The task was to find the strain along [111] under uniaxial stress at which the minimum direct gap of BaSnO3 (cubic perovskite) reached 1.143 eV, within 0.009 eV. This was answered with calculations using PBEsol in VASP. The available settings were -1, -0.5, 0, +0.5 and +1 %, and no runs were made at other values.

The search began with a run at 0 % and a result of 1.216 eV. The value was above the target. Since a single run gave no direction, we tried -1 % next, which gave 1.225 eV. Because the last step went the wrong way, we ran the calculation at +0.5 % on the other side and obtained 1.171 eV. Drawing a straight line through the last two results gave about +1.28 % for the target. The run at +1 %, the nearest possible setting, gave 1.124 eV. The search ended without a match. Between +0.5 % and +1 %, which are neighbours among the available settings, the result crossed 1.143 eV, yet neither value was close enough. Of the two, +1 % was closer with 1.124 eV. Interpolating linearly gave an estimate of about +0.80 %.